The aim is to find the biaxial strain in its plane that brings the minimum direct gap of La2GeBr2 (single layer) to 0.459 eV, to within 0.009 eV. Each run is a calculation with PBEsol in Quantum ESPRESSO. Calculations are available only at 0, +0.8, +1.6 and +2.4 %.

A first run at +1.6 % yields 0.514 eV. That is too high. To find out which way the value moves, a second run is made at 0 %, and it gives 0.397 eV. A straight line through the last two runs reaches the target at about +0.85 %. The nearest available setting is +0.8 %, which gives 0.455 eV. The result is within the tolerance, and with that the search is complete after three runs.